Calculations with r2SCAN in GPAW, performed for one candidate at a time, were used to find which of 8 crystals of space group P6_3/mmc has a Fermi velocity of 3.814 ×10⁵ m/s, within 0.500 ×10⁵ m/s. Prior to these calculations, all structures were relaxed with PBEsol. Known values of the mean atomic mass for all candidates are given in the following table.

| candidate | mean atomic mass (u) |
|---|---|
| CuF | 41 |
| CoSi | 44 |
| Ag | 108 |
| Pd | 106 |
| Au | 197 |
| NiSi | 43 |
| FeSi | 42 |
| AlSb | 74 |

Among crystals of space group P6_3/mmc, a higher mean atomic mass has mostly gone with a higher Fermi velocity in earlier results. The search was guided by this relation. We began with AlSb, whose Fermi velocity comes out as 5.512 ×10⁵ m/s. With the value above the target, we turned to CoSi, whose mean atomic mass is lower at 44 u, giving 3.611 ×10⁵ m/s. The search among crystals stopped here, with the sought crystal identified after two runs.